The search covers 13 crystals that contain arsenic. Band gap is calculated successively with PBE in SIESTA 5.4.2 until a value within 0.100 eV of 2.715 eV is found. For each candidate, the formation energy from earlier calculations is listed below.

```
candidate             formation energy (eV/atom)
TaNb2VAs2P2 (Pmn2_1)                     -0.7458
Ca6As3BrCl2 (P31m)                       -1.7466
AlGaInAs3 (Imm2)                         -0.3579
BaCoCuAs2 (I-4m2)                        -0.4976
Zn4AsPH2O10 (P1)                         -1.5617
LaAs (rock salt)                         -1.5797
Al5Ga2InAs6P2 (Pm)                       -0.4543
Rb2Cd8As3P3 (P2/m)                       -0.2385
AlAuPt10AsP (Pmm2)                       -0.2906
NbAsO4 (Pmn2_1)                          -1.8446
Al5AsP4 (Imm2)                           -0.6182
Al4Ga3As6P (Cm)                          -0.4577
Al4Sb2AsP (R3m)                          -0.3132
```

For crystals that contain arsenic, earlier results indicate that the band gap is mostly smaller where the formation energy is higher. Candidates are selected accordingly. First calculated: Ca6As3BrCl2, with a band gap of 2.024 eV. Below target. A candidate with a lower formation energy is taken: NbAsO4, formation energy = -1.8446 eV/atom, giving 2.780 eV. With 2.780 eV, NbAsO4 meets the target of 2.715 eV after two runs.